Calculations with PBE in GPAW 26.7.0 are used, one candidate at a time, to find which of 9 crystals that contain boron has a minimum direct gap of 5.0 eV to within 0.2 eV. Prior to the calculations reported here, each structure was relaxed with PBEsol.

Listed below is the mean atomic mass of each candidate, which is already known.

| candidate | structure | mean atomic mass (u) |
|---|---|---|
| AlBN2 | R3m | 16.45 |
| MgTiB2O6 | R-3 | 18.98 |
| Al2BAs3 | P3m1 | 48.26 |
| NbBO4 | I4_1/amd | 27.95 |
| Sr2BBrN2 | R-3m | 48.99 |
| AlGaBP3 | P3m1 | 33.41 |
| KBe2BO3F2 | R32 | 17.10 |
| LiGeBO4 | I-4 | 22.05 |
| CsBe2BO3F2 | R32 | 27.53 |

Earlier results for crystals that contain boron show that those with a higher mean atomic mass mostly have a smaller minimum direct gap. This guides the choice among the candidates.

1. Starting with Al2BAs3, the calculation gives 0.4 eV.
2. Too low a result points to a lower mean atomic mass, and LiGeBO4, at 22.05 u, is calculated next, yielding 5.1 eV.

Here the tolerance is met, and this crystal is the one that was looked for.